Which biaxial strain in the (001) plane gives Si2N2O (Cmc2_1) the band gap we want

We want the biaxial strain in the (001) plane at which Si2N2O (Cmc2_1) has a band gap of 5.499 eV, give or take 0.010 eV. I used PBE+D4 in CP2K 2026.2 to find it. The structures were not relaxed with the method used here. That step was done with PBEsol. Any run would have to use one of -4.5, -3, -1.5 and 0 %.

I started at 0 %. That gives 5.051 eV. Since the first run already used a setting at the end of the range, there was nowhere to go but back. Its value had been too low. I moved to -3 %. That run gives 5.504 eV. That result meets the target within the tolerance. No further runs are needed. By interpolation between the runs, 5.499 eV falls at about -2.97 %.